# Finding the biaxial strain in the (0001) plane that gives GeC (P6_3mc) a chosen in-plane stress

The task is to find the biaxial strain in the (0001) plane that brings the in-plane stress of GeC (P6_3mc) to −4.027 GPa, within 0.900 GPa. Each run is a MACE-MPA-0 calculation in MACE 0.3.16. Runs are available only at -2, -1, +1 and +2 %.

The search starts at −2 %, which gives −8.642 GPa.

At this point the value is too low. A known fact helps here: more stretching needs more tensile stress. It points the search toward −1 %. The value for −1 % is −4.330 GPa.

The target was −4.027 GPa. This result lies within the tolerance, so we stop after two runs.